Using HSE06 in the unnamed plane-wave code, we search for the strain along [110] under uniaxial stress at which the uniaxial stress of CdTe (zinc blende) equals 0.33 GPa, give or take 0.07 GPa. Calculations are available only at -1.6, -0.8, +0.8 and +1.6 %, so the answer has to be one of these settings.

Starting at +1.6 %, we find 0.65 GPa.

With the value too high, the relevant fact is that more stretching needs more tensile stress. Accordingly the next run uses −0.8 %, giving −0.33 GPa.

The linear estimate from the last two runs is about +0.82 %. The nearest setting we can use is +0.8 %, giving 0.33 GPa.

This lies within the tolerance, so 0.33 GPa counts as reached after three runs in total.